# Which of the crystals of 5 elements has the formation energy we want

The goal is to find, among 10 crystals of 5 elements, one with a formation energy of -1.3282 eV/atom to within 0.0800 eV/atom. We compute the formation energy candidate by candidate, using PBEsol in Quantum ESPRESSO 7.5. We can write down the mean nearest-neighbour distance for each candidate, since earlier calculations already give it:

```
candidate      structure  mean nearest-neighbour distance (Å)
HfTiSiSnO8         I-4m2                                 1.81
CsRbInAgF6         F-43m                                 2.33
KCaZrBiO6          F-43m                                 2.23
Y4Sc2GaInN8           Cm                                 2.27
NaNbSnBiO6         F-43m                                 2.18
CsRbMnHgF6        P4/nmm                                 2.20
BaSrScTaO6      P4_2/mmc                                 2.17
BaLi2MgP2O8        P-3m1                                 1.71
BaSrZrTiO6           I-4                                 2.13
HfTi2TaSi4Ge4       C222                                 2.58
```

Because earlier results for crystals of 5 elements show a larger mean nearest-neighbour distance mostly paired with a higher formation energy, the mean nearest-neighbour distance guides which candidate to try.

1. We start with HfTiSiSnO8, whose formation energy comes out as -2.6311 eV/atom.
2. Below the target. Next is NaNbSnBiO6, whose mean nearest-neighbour distance is larger at 2.18 Å, giving -1.6211 eV/atom.
3. From a straight line through the last two results, we'd want a mean nearest-neighbour distance around 2.29 Å. That points to Y4Sc2GaInN8 (2.27 Å), with a result of -1.3817 eV/atom.

So this is the crystal we were looking for.